Task: find the biaxial strain in the (110) plane at which the mean nearest-neighbour distance of Mo3Si (Pm-3n) reaches 2.486 Å, within 0.002 Å. Calculations with PBE in GPAW answer this. The available settings are -3, -2, -1 and 0 %, and nothing in between can be run.

At 0 %, the first result is 2.524 Å. So far the result is too high, and stretching a crystal usually moves its atoms apart. That points to -2 %, which gives 2.498 Å. A straight line through the last two runs reaches the target near -2.9 %. The nearest available setting is -3 %, which gives 2.486 Å. Close enough to 2.486 Å. The search stops after three runs.